### Effective hole mass across crystals that contain nitrogen: finding a suitable candidate

This search covers 13 crystals that contain nitrogen. The goal is an effective hole mass of 0.340 mₑ within 0.060 mₑ, and candidates are calculated one after another using r2SCAN in the unnamed plane-wave code. The minimum direct gaps of the candidates, known from earlier calculations, are as follows:

| candidate | structure | minimum direct gap (eV) |
|---|---|---|
| YSc3InN5 | R3m | 1.712 |
| La3Ti2N3O4 | I-4m2 | 1.390 |
| Sc2AlIn2N5 | R-3m | 2.355 |
| Sc4GaN5 | Immm | 1.230 |
| AlGaIn2N4 | Cm | 1.111 |
| YMgGaSnN4 | Pm | 1.295 |
| Al2Ga3InN6 | Cm | 2.258 |
| ScAl2N3 | P3m1 | 3.344 |
| Si5SnN8 | Pm | 3.706 |
| Si3As3N | P6_3/m | 1.517 |
| CuCSN | R3m | 2.808 |
| Sr2SiGeN4 | I-4 | 4.084 |
| GaAlN2 | Pmc2_1 | 3.565 |

Earlier results for crystals that contain nitrogen show that those with a larger minimum direct gap mostly have a larger effective hole mass. We use this to guide the choice of the next candidate.

1. The first candidate is Sr2SiGeN4, and its effective hole mass comes out at 1.302 mₑ.
2. Too high. We move to a crystal with a smaller minimum direct gap, namely Sc2AlIn2N5 (2.355 eV), which gives 0.653 mₑ.
3. According to a straight line through the two most recent results, the target corresponds to a minimum direct gap of about 1.521 eV. The candidate closest to this value is Si3As3N, with 1.517 eV, and it produces 0.351 mₑ.

That meets the requirement, and this crystal is the one the search was after. The search took three runs.